## Screening films that contain aluminium for a chosen value of the electron affinity

Which of 12 films that contain aluminium has an electron affinity of 4.1 eV, within 0.1 eV, is settled here by calculating the candidates one after another with PBEsol+D3 in SIESTA. Prior to the calculations reported here, each structure was relaxed with PBE.

From earlier calculations, the band gap is available for every candidate. These values appear in the table that follows.

```
candidate         crystal structure    film  band gap (eV)
Al2O3(100)                     C2/m  17.4 Å            4.1
AlGa4Sb5(11-20)                 R3m   8.8 Å            0.7
AlIn2As2P(11-20)               P3m1   4.2 Å            1.8
AlGa2AsP2(11-20)               P3m1   7.9 Å            1.2
AlGaO3(11-20)                   R3c   9.9 Å            2.1
Al2InSb3(11-20)                P3m1   9.0 Å            0.8
AlInAsP(11-20)                  R3m   8.2 Å            1.3
AlAs(110)               zinc blende   6.1 Å            0.3
AlN(110)                zinc blende   7.8 Å            2.3
AlSb(110)               zinc blende  13.2 Å            0.7
GaAlSb2(11-20)                  R3m   8.8 Å            0.7
AlGa2SbAs2(010)                  Cm   6.3 Å            0.2
```

As earlier results for films that contain aluminium show, those with a larger band gap tend to have a smaller electron affinity, which serves as a guide in choosing candidates.

A first calculation for AlInAsP(11-20) yields 3.9 eV. The result is too low, so the next candidate should have a smaller band gap: Al2InSb3(11-20), at 0.8 eV, which gives 3.9 eV. Next comes AlAs(110), chosen for its smaller band gap of 0.3 eV because the last result was too low, and it yields 5.0 eV. The result is too high, so the next candidate should have a larger band gap: AlSb(110), at 0.7 eV, which gives 4.0 eV. With this result inside the tolerance, the search among crystals ends after four runs.